This brief records a search for the biaxial strain in the (100) plane that brings the band gap of In2Si2O7 (C2/m) to 2.56 eV, to within 0.01 eV, using PBE as implemented in GPAW. The admissible settings are limited to 0, +0.75, +1.5 and +2.25 %.

The run at +2.25 % returns 2.46 eV.

An extreme setting was used for the first run, and the resulting value fell short of the target. The remaining settings all lie on one side of it. Of these, +1.5 % came next and gave 2.55 eV.

The value is sufficiently close to the target of 2.56 eV, and the search is complete after two runs.